For 9 crystals that contain ruthenium, the question is which one reaches a net spin moment per atom of 0.5 μB within 0.1 μB. One candidate after another is calculated with TPSS, using VASP 6.6.1. The geometries come from an earlier relaxation with PBEsol. For each candidate, the density of states near the Fermi level is known from earlier calculations and is given here.

```
candidate          DOS within 0.2 eV of the Fermi level (states/eV per atom)
CoRu5 (P-6m2)                                                            0.9
Co6NiRu (Pm)                                                             1.2
CoRuSiGe (Pmn2_1)                                                        0.5
CoRu (R-3m)                                                              1.3
ZrRuPb2O6 (I4mm)                                                         0.3
CoNi2Ru (P-6m2)                                                          1.3
Co3RuSi4 (R3)                                                            0.5
HfRuSn2O6 (C2/m)                                                         0.3
CoRu3 (Immm)                                                             1.4
```

For crystals that contain ruthenium, earlier results indicate that the net spin moment per atom is mostly larger where the density of states near the Fermi level is higher. This trend guides the choice. As a starting point, CoRu5 is calculated, giving a net spin moment per atom of 0.2 μB. This is too low, so a crystal with a higher density of states near the Fermi level comes next: CoRu, whose density of states near the Fermi level is 1.3 states/eV per atom. It gives 0.5 μB. The target is met by CoRu, which gives 0.5 μB. In total, two runs were needed.